## Matching a required bulk modulus within a set of crystals that contain arsenic

From 15 crystals that contain arsenic, a crystal is to be identified whose bulk modulus is 74.8 GPa, within 4.0 GPa. The bulk modulus is obtained one candidate at a time from PBEsol calculations in VASP 6.6.1. The volume per atom of each candidate is known from earlier calculations and is listed below.

| candidate | structure | volume per atom (Å³) |
|---|---|---|
| Al2InSb2As | Imm2 | 28.8 |
| B2AsP | P-4m2 | 12.6 |
| Al2AsN | P-4m2 | 15.6 |
| B3SbAs2 | I-4m2 | 15.0 |
| Al3In2AsP4 | Imm2 | 22.7 |
| LiZnAs | half-Heusler | 17.0 |
| CaCdAsCl | P-6m2 | 27.9 |
| Y4AsP3 | Pm-3m | 22.4 |
| AlBAsN | Pmm2 | 12.1 |
| Al6SbAs3P2 | Cm | 23.0 |
| B3Sb2As | Imm2 | 16.4 |
| AlInBiAs | Pmm2 | 29.8 |
| Ni2AsP | P-6m2 | 13.0 |
| AlGaSbAs | I2_12_12_1 | 25.7 |
| In6Sb2As3P | P31m | 29.7 |

The choice is guided by earlier results for crystals that contain arsenic: where the volume per atom is larger, the bulk modulus mostly takes a smaller value. The first candidate is AlGaSbAs, whose bulk modulus comes out as 61.1 GPa. The value is too low. Taking Al6SbAs3P2 next, whose volume per atom is 23.0 Å³ and thus smaller, gives 73.0 GPa. The search is thus complete: this crystal meets the requirement within the tolerance.